**MnFe3 (P4/mmm): finding the right biaxial strain in the (100) plane for a target density**

Take MnFe3 (P4/mmm). Which biaxial strain in the (100) plane gives it a density of 8.438 g/cm³, to within 0.010 g/cm³? We'll find out by running PBEsol in the unnamed code. Runs are possible at 0, +1, +2 and +3 %. That's the full list.

Start with 0 %. It comes out at 8.586 g/cm³. Our value is too high. Because stretching a crystal usually lowers its density, the next step is +2 %. It gives 8.437 g/cm³. That is inside the tolerance. We end the search after two runs.